# Search over pressure for a target minimum direct gap in Al3InN4 (P-43m)

The aim is to determine the pressure for which Al3InN4 (P-43m) attains a minimum direct gap of 2.52 eV, within a tolerance of 0.01 eV. The calculations are carried out in FLEUR MaX-R8.1 with PBEsol. The crystal structures had been relaxed with PBE before these calculations were performed. Calculations are available only at the following settings: 0, 1.5, 3 and 4.5 GPa.

The search begins at 0 GPa, where the result is 2.37 eV.
At the extreme setting used first, the value was too low. This leaves only the settings on one side to be tried. The run at 3 GPa gives 2.47 eV.
The straight line defined by the last two runs meets the target at approximately 4.5 GPa. The next run is therefore made at 4.5 GPa, the nearest available setting, giving 2.52 eV.
This is close enough to the target of 2.52 eV to satisfy the tolerance. The search therefore ends, having required three runs.

For reference, all runs are summarised below in chronological order.

| pressure (GPa) | minimum direct gap (eV) |
|---|---|
| 0 | 2.37 |
| 3 | 2.47 |
| 4.5 | 2.52 |